Step by step: matching a target elastic constant C13 among crystals of space group R3m that contain nitrogen

Our goal is a crystal with an elastic constant C13 of 90.7 GPa, within 2.0 GPa, chosen from 10 crystals of space group R3m that contain nitrogen. The calculations use PET-OMAD-S in UPET, and we run them for one candidate at a time.

The table below lists the formation energy of each candidate, known from earlier calculations.

```
candidate	formation energy (eV/atom)
Si4GeCN8	-0.493
Al5As2P2N	-0.466
In5As2P2N	-0.039
B5As2P2N	-0.117
ZrTi4Nb3N8	-1.664
Ga5As2P2N	-0.231
YSc2GaN4	-1.505
Sc4In3N7	-1.109
Ga4In3As5N2	-0.065
YSc4In2N7	-1.387
```

Earlier calculations on crystals of space group R3m that contain nitrogen show a trend that guides our choice: crystals of this kind with a higher formation energy mostly have a lower elastic constant C13. To begin, we calculate In5As2P2N and obtain an elastic constant C13 of 39.7 GPa. Too low. So the next pick has a lower formation energy. Si4GeCN8, with −0.493 eV/atom, gives 63.4 GPa. A straight line through the last two results puts the target at a formation energy of about −1.016 eV/atom. Of the candidates left, Sc4In3N7 comes nearest, with −1.109 eV/atom, and it gives 96.1 GPa. The search has now run its course without finding the crystal it was looking for. Based on the results and the rule we followed, the formation energy of that crystal should lie between −1.109 eV/atom and −0.493 eV/atom. The remaining candidates all lie outside this range. For reference, the closest result was that of Sc4In3N7, at 96.1 GPa.